# Minimum optical phonon frequency of NbS2 (single layer) as a function of strain along the line at right angles to a shortest lattice vector under uniaxial stress

For NbS2 (single layer), the minimum optical phonon frequency is to be brought to 202 cm⁻¹ within 1 cm⁻¹ by choosing the strain along the line at right angles to a shortest lattice vector under uniaxial stress. Runs use r2SCAN in GPAW 26.7.0. Runs are possible only at -1, 0, +1 and +2 %.

The search begins at 0 %, which gives 196 cm⁻¹. The value is below the target. With only one run the direction is unclear, so +1 % is tried next, giving 189 cm⁻¹. Drawing a straight line through the last two results puts the target near -0.9 %. At -1 %, the nearest available, the value is 202 cm⁻¹. This is close enough, and the search ends.